## Targeting a prescribed change in volume per atom of WMoTe4 (Cm) via the pressure

Objective: the pressure at which WMoTe4 (Cm) has a change in volume per atom of -5.172 %, to within 0.200 %. Method: PBE+D3(BJ) as implemented in GPAW. Calculations are available only at the following settings: 1, 2, 3 and 4 GPa.

The first run, at 2 GPa, gives -3.709 %. The result is above the target. A single run does not indicate the direction, so 4 GPa is tested next, giving -6.470 %. The linear estimate is 3.1 GPa. The nearest setting, 3 GPa, is calculated next and gives -5.170 %. With this result inside the tolerance, the search concludes after three runs.